Which of 15 crystals of space group P6_3mc has a volume per atom of 35.25 Å³, to within 0.90 Å³, is determined by calculating one candidate after another with PET-OMat-S+D3(BJ) in UPET 0.3.1.

For all candidates, the mean atomic mass is available beforehand. The values are listed below.

| candidate | mean atomic mass (u) |
|---|---|
| HgSe | 140 |
| InSe | 97 |
| ZnIn2S4 | 60 |
| MoTeSe | 101 |
| NbGaC2 | 47 |
| GeSeS | 61 |
| NbInC2 | 58 |
| TaInC2 | 80 |
| HgTe | 164 |
| Ga2InSb3 | 103 |
| VInC2 | 47 |
| MgZnSe2 | 62 |
| CdI2 | 122 |
| ZnTe | 96 |
| HfS2 | 81 |

The choice of the next candidate was guided by earlier results for crystals of space group P6_3mc, according to which the volume per atom mostly rises with the mean atomic mass.

The first candidate is ZnIn2S4, for which a volume per atom of 22.74 Å³ is obtained.

With the result below the target, CdI2 is selected next for its higher mean atomic mass of 122 u. This yields 35.73 Å³.

As this value lies within the tolerance of the target, the search among the crystals was concluded with this candidate.